A search was made for the shear strain between [1-100] and [11-20] at which the phonon-limited resistivity at 300 K of Hf (hcp) equals 35.40 μΩ cm to within 0.70 μΩ cm, using PBEsol as implemented in the unnamed plane-wave code. Only the settings 0, +2.25, +4.5 and +6.75 % can be examined, as the runs are restricted to these values.

The search begins at 0 %, where the value is 29.71 μΩ cm.

With the first run placed at one end of the range of settings and its result too low, the remaining candidates all lay on one side, and the following run, at +4.5 %, gave 35.21 μΩ cm. This is close enough to the target of 35.40 μΩ cm, and the search ended after two runs.